For BaTiO3 (I4/m), I'm looking for the biaxial strain in the (001) plane that gives a volume per atom of 15.689 Å³ ± 0.040 Å³, using PET-OMat-S in UPET. For this check, the available settings are -2, -1, 0, +1 and +2 %, so the answer has to come from one of those.

Starting point 0 %, result 15.889 Å³. Stretching a crystal usually gives it more volume. Given that the value is too high, −1 % is the sensible next setting, and it gives 15.680 Å³. Close enough to the target of 15.689 Å³. Done after two runs. For exactly 15.689 Å³, interpolation between the runs gives roughly −0.96 %.